Screening films with (100) faces for a target ionisation energy

Which of 9 films with (100) faces has an ionisation energy of 6.5 eV, give or take 0.1 eV? To answer this, we calculate the ionisation energy of one candidate after another, using r2SCAN in VASP 6.6.1. From earlier calculations we know the mean nearest-neighbour distance of each candidate, and these values are collected in the table that follows.

| candidate | crystal structure | film | mean nearest-neighbour distance (Å) |
|---|---|---|---|
| ZrSeO(100) | P4/nmm | 9.1 Å | 2.36 |
| In3SbAsP(100) | Imm2 | 6.5 Å | 2.64 |
| Zn2CdSeS2(100) | I-4m2 | 9.9 Å | 2.37 |
| Ga5As2P3(100) | C2 | 17.5 Å | 2.40 |
| Sc2GeTe4(100) | I-4m2 | 8.8 Å | 2.80 |
| Al2Ga3Sb5(100) | Imm2 | 6.5 Å | 2.66 |
| NaCuSe(100) | P4/nmm | 6.0 Å | 2.55 |
| SrCaTi2O6(100) | I-42m | 10.8 Å | 1.98 |
| InI(100) | Cmcm | 4.7 Å | 3.21 |

For films with (100) faces, earlier results suggest that a larger mean nearest-neighbour distance mostly goes with a lower ionisation energy. This trend helps us decide which candidate to try next.

We begin the search with Sc2GeTe4(100), obtaining an ionisation energy of 4.8 eV. That falls short of the target, so we move to SrCaTi2O6(100), which has a smaller mean nearest-neighbour distance of 1.98 Å. The calculation gives 6.5 eV. That makes this crystal the one sought, and no further candidates need to be checked.